The goal is a crystal with a minimum direct gap of 2.3 eV, within 0.1 eV, from among 13 crystals that contain phosphorus. Each candidate is computed separately using LAK in VASP. For each candidate, the mean nearest-neighbour distance is already available from previous calculations.

\begin{tabular}{lrr}
\hline
candidate & structure & mean nearest-neighbour distance (Å) \\
\hline
In3As2P & P3m1 & 2.6407 \\
SiPbP2 & I-42d & 2.4467 \\
AlInP2 & P-4m2 & 2.4433 \\
CaPbPBr & Pmm2 & 2.7634 \\
GaP & R-3m & 2.3056 \\
Ga3As2P & I-4m2 & 2.4502 \\
AlGaIn2AsP3 & Amm2 & 2.4626 \\
CdSiP2 & I-42d & 2.3533 \\
Ga5As4P & I-4m2 & 2.4679 \\
B2PN & P-4m2 & 1.7492 \\
Al2GaP3 & P3m1 & 2.3811 \\
Li5PS4Cl2 & Amm2 & 2.2220 \\
Al3As2P & I-4m2 & 2.4377 \\
\hline
\end{tabular}

The choice is guided by earlier results for crystals that contain phosphorus. In these, a larger mean nearest-neighbour distance mostly accompanies a smaller minimum direct gap.

1. AlGaIn2AsP3 is calculated first and gives a minimum direct gap of 1.4 eV.
2. The value lies below the target. Next comes GaP, which has a smaller mean nearest-neighbour distance, namely 2.3056 Å, and gives 1.9 eV.
3. A linear estimate places the target at a mean nearest-neighbour distance of about 2.1800 Å. Among those not yet calculated, Li5PS4Cl2 comes closest with 2.2220 Å. It yields 3.5 eV.

The search ends without a match. From the results so far and the rule guiding the search, the wanted crystal should have a mean nearest-neighbour distance between 2.2220 Å and 2.3056 Å. None of the untried candidates falls in that interval. The closest result was that of GaP, at 1.9 eV.